This search finds the biaxial strain in the (0001) plane for which the volume per atom of K2BrCl (R-3m) equals 35.271 Å³ within 0.030 Å³. Calculations: MACE-MPA-0, MACE 0.3.16. The search is limited to -0.5, 0, +0.5 and +1 %. Runs at other settings are not possible.

A first calculation at 0 % returns 35.078 Å³. Because stretching a crystal usually gives it more volume, a result that is too low calls for a move toward +0.5 %. That run gives 35.266 Å³. The value is close enough. The search ends after two runs.